**Selection of crystals of three elements by volume per atom**

This entry searches 10 crystals of three elements for a volume per atom of 32.028 Å³, within 0.400 Å³. Each candidate is calculated in turn with PBE in the unnamed code.

The table below gives the known mean atomic mass of every candidate.

```
candidate  structure  mean atomic mass (u)
TiTaN2      I4_1/amd                  64.2
FeCoPd2        F-43m                  81.9
Ru4SiGe3          R3                  81.3
Hf2Mo5N7        C2/m                  66.8
Cr3NiC4         Pmmm                  32.8
CaLi2Ag3       P-3m1                  62.9
Co3Ni2Cu2       I4mm                  60.2
Fe5Pd3Rh2     P4/mmm                  80.4
NbGeO4          Cmmm                  38.3
Al2InSb3          Cm                  89.0
```

Earlier data on crystals of three elements link the mean atomic mass to the volume per atom. A higher mean atomic mass there mostly means a larger volume per atom. This directs the search.

1. First candidate: CaLi2Ag3, with a volume per atom of 20.181 Å³.
2. Too low. Al2InSb3 is chosen next for its higher mean atomic mass of 89.0 u. The result is 32.061 Å³.

This crystal is the match. The search took two runs.